**Search over biaxial strain in the (0001) plane for the in-plane stress of Ge3N4 (P6_3/m)**

Goal: find the biaxial strain in the (0001) plane at which the in-plane stress of Ge3N4 (P6_3/m) reaches −6.281 GPa, within 0.600 GPa. Calculated with PBEsol in the unnamed code. Settings are limited to -1.5, -0.75, +0.75 and +1.5 %. Other values cannot be run.

Initial setting +1.5 %. Got 5.922 GPa. Value too high at this point. More stretching needs more tensile stress, so we try +0.75 % next. The run gives 3.014 GPa.

From a straight line through the last two results: about −1.65 %. Nearest setting, −1.5 %, gives −6.245 GPa. This is within the tolerance of the target. The search ends.